# Choosing the biaxial strain in the (001) plane at which Sc2AlInN4 (P2/m) attains a required band gap

This section looks for the biaxial strain in the (001) plane at which the band gap of Sc2AlInN4 (P2/m) comes to 1.18 eV (to within 0.01 eV). The calculations use LDA in VASP. Only the settings -1.5, -1, -0.5 and 0 % are available for calculation.

The first run, at 0 %, gives 1.29 eV.

With the first setting already at the limit of the range and its result too high, every remaining candidate lies on one side. Next in line is −1 %, with a result of 1.22 eV.

The last two points, joined by a straight line, reach the target at about −1.57 %. The closest available setting, −1.5 %, gives 1.18 eV.

Since this is close enough to 1.18 eV, the search ends at this point.